Films with (010) faces: locating a crystal with a chosen ionisation energy

We look among 15 films with (010) faces for one with an ionisation energy of 5.90 eV, within 0.10 eV. The ionisation energy is calculated for one candidate at a time, with r2SCAN in VASP 6.6.1. Structural relaxation was done separately, with PBEsol.

Earlier calculations give the band gap of each candidate:

```
candidate        crystal structure                    film  band gap (eV)
KClO3(010)                       –   8 Å, O at the surface            5.6
Pb4Te2SeS(010)                C2/m                  11.0 Å            0.4
Si2Sn(010)                    Imm2         6.1 Å, H-capped            1.3
BiSbTe4(010)                  C2/m                   4.6 Å            0.5
AlGa3As2P2(010)                 Cm                   9.8 Å            1.1
Ta2O5(010)                    Cmmm                  19.5 Å            1.3
LaYO3(010)                       –  8 Å, La at the surface            3.4
AlHO2(010)                    Pnma                   5.7 Å            5.1
Ge2SnTe2Se(010)                 Cm                  10.4 Å            0.5
ZnCd3Te4(010)                   Cm                  11.3 Å            2.1
In3SbAsP(010)                 Imm2                   6.5 Å            0.3
Nb2Te3(010)                   C2/m                   3.6 Å            0.3
NaBiS2(010)                   Fdd2                   8.7 Å            1.1
TaNbO5(010)                 P2_1/m                   3.8 Å            3.1
GeSnO4(010)                   Cmmm                   9.8 Å            1.4
```

In earlier results for films with (010) faces, a higher ionisation energy mostly comes with a larger band gap. Candidates are chosen with this in mind. We start with GeSnO4(010). It gives 7.48 eV. Since the value is too high, we try In3SbAsP(010). Its band gap of 0.3 eV is smaller. The result is 4.86 eV. Below the target, the search moves to a larger band gap and takes Ta2O5(010) (1.3 eV). This gives 5.86 eV. This crystal matches the target of 5.90 eV. No further candidates are needed.